The aim was to find the share of Ni replaced by W that brings the lattice parameter a of Ni (fcc) to 3.52 Å, within 0.01 Å. The calculations used MEAM in LAMMPS. No setting other than 0, 3.7, 6.25 and 12.5 % is accessible to the calculations.

The starting point was 3.7 %, which gave 3.54 Å. The value was too high, but one run cannot show the direction. We therefore ran a second calculation at 6.25 % and obtained 3.55 Å. Reversing the direction, we ran next at 0 %, which gave 3.52 Å. This lies within the tolerance of the target value. No further runs are needed.